To find out at which pressure the band gap of TaAsF8 (Cmmm) equals 2.799 eV within 0.005 eV, a series of optB88-vdW runs was made in CP2K. The crystal structures were relaxed with PBE+D3(BJ) before these calculations. Keep in mind that results exist only at 0, 0.5, 1, 1.5 and 2 GPa.

We start at 0 GPa, which gives 2.813 eV. An extreme setting was tried first. The value there is too high. Only one direction is left open. Setting 0.5 GPa is run next. It yields 2.800 eV. That result is within the tolerance, which ends the search.